At which biaxial strain in the (001) plane does the volume per atom of Co2NiPt (P4/mmm) reach 11.55 Å³, within 0.01 Å³? We answer this with EAM calculations in LAMMPS 22 Jul 2025. We pick the answer from -2.4, -1.6, -0.8 and 0 %, because those are the only settings we can run.

We begin with 0 %, which gives 11.72 Å³. So far the result is too high. We know that stretching a crystal usually gives it more volume, so the next run uses -0.8 % and gives 11.67 Å³. A straight line through the last two runs reaches the target at about -2.72 %. The nearest available setting is -2.4 %, which gives 11.55 Å³. That is within the tolerance, so no further runs are needed.

The table below lists every run described above, in the order we made them.

```
strain (%)  volume per atom (Å³)
0                          11.72
-0.8                       11.67
-2.4                       11.55
```